Among 11 crystals of three elements, one with a Debye temperature of 539 K (tolerance 10 K) is sought. Candidates are calculated one after the other with PET-MAD-S 1.6+D3(BJ) in UPET 0.3.1. The table below gives the mean nearest-neighbour distance of the candidates, as obtained in earlier calculations.

```
candidate,mean nearest-neighbour distance (Å)
Cd8TeSe7 (P3m1),2.653
KCoO2 (R-3m),2.108
Na2LiF3 (Immm),2.138
ZrSiSe (P4/nmm),2.681
Ga6As5P (P3m1),2.417
Al7Sb4P3 (R3m),2.480
Ba3WO6 (R-3),2.137
In2SbP (R3m),2.631
Al4As3P (Pmm2),2.409
Mg4HgTe5 (Imm2),2.781
In5As3P2 (R3m),2.577
```

In earlier results for crystals of three elements, crystals with a larger mean nearest-neighbour distance were mostly found to have a lower Debye temperature. This is taken into account when selecting the next candidate.

The search begins with In2SbP. Its calculated Debye temperature is 226 K. To bring the value up, we go to a smaller mean nearest-neighbour distance. The candidate Na2LiF3, at 2.138 Å, gives 538 K. The search is complete after two runs, with this crystal as the result.